## Solution: choosing the shear strain between [110] and [001] that gives Zn5TeSe4 (I-4m2) its wanted band gap

Using PBEsol in ABINIT, runs at several settings of shear strain between [110] and [001] are made until the band gap of Zn5TeSe4 (I-4m2) lies within 0.005 eV of 0.992 eV. At settings other than 0, +1.5, +3 and +4.5 %, no runs are possible.

Starting at +3 %, the result is 0.944 eV.

The result lies below the target. To find the direction, a second run is made at 0 %: 0.990 eV. The search therefore ends here, after two runs, with a result close enough to 0.992 eV.